At what pressure does the density of CoNiRuSi6 (Imm2) come to 5.48 g/cm³, within 0.02 g/cm³? Calculations with PBEsol in VASP will settle this. The calculations are limited to a fixed set of settings, namely 0, 3, 6 and 9 GPa, and no values in between are available.

We begin at 0 GPa and obtain 5.34 g/cm³. The value so far is too low. Since pressure raises the density, the next setting should lie on the side this indicates, and so we take 6 GPa, which gives 5.51 g/cm³. The target lies between the results at 0 GPa and 6 GPa, so we try 3 GPa, which lies between them. It gives 5.43 g/cm³. No setting delivers a result within the tolerance. The target of 5.48 g/cm³ is bracketed by the adjacent settings 3 GPa and 6 GPa, but neither one is close enough. We therefore report 6 GPa, with 5.51 g/cm³, as the nearest, and note that a linear estimate puts the target at about 4.9 GPa.